## Search for the pressure at which ZnS (zinc blende) reaches a target band gap

The pressure at which the band gap of ZnS (zinc blende) equals 2.32 eV within 0.02 eV is sought. Calculations are carried out with PBE in Elk. Runs are possible at the following settings only: 0, 1.5, 3 and 6 GPa.

The initial setting is 1.5 GPa, for which the calculation gives 2.08 eV.

This value is below the target. Since the direction of the required change cannot be inferred from a single run, a second run is made at 6 GPa, which gives 2.32 eV.

This result is accepted as within the tolerance, and the search is concluded.